Finding the number of layers that gives MoSe2 (P6_3/mmc) a desired electron affinity

At which number of layers does the electron affinity of MoSe2 (P6_3/mmc) come to 4.20 eV, within a tolerance of 0.02 eV? To answer this, a series of LDA calculations was run in PySCF 2.15.1. The geometries were not relaxed anew here, but taken from an earlier relaxation with PBE+D3(BJ). Calculations are available only at 1, 2, 3 and 4 layers, so the answer can be given only in terms of these settings.

The first run, at 2 layers, gives 4.06 eV.

Since the result is too low and the direction of change is not yet known, a second run is carried out at 4 layers, which yields 4.20 eV.

This falls within the tolerance around the target of 4.20 eV, so the search closes after two runs.